## Finding the pressure at which KYS2 (R-3m) has a desired Young's modulus

Calculations with PBEsol in Quantum ESPRESSO 7.5 were used to locate the pressure at which the Young's modulus of KYS2 (R-3m) came to 98.7 GPa, within 1.0 GPa. Only the settings 0, 2, 4 and 6 GPa were available for the calculations.

The first run, at 0 GPa, gave 74.8 GPa.

Since the opening run at an outermost setting fell short of the target, the search continued on the one remaining side, with 2 GPa, which yielded 83.7 GPa.

Drawing a straight line through the last two points gave an estimate of about 5.4 GPa. The nearest available setting was 6 GPa, which gave 98.2 GPa.

This value fell within the tolerance, so the search was concluded after three runs.

The following table records every run described above, in chronological order.

```
pressure (GPa)	Young's modulus (GPa)
0	74.8
2	83.7
6	98.2
```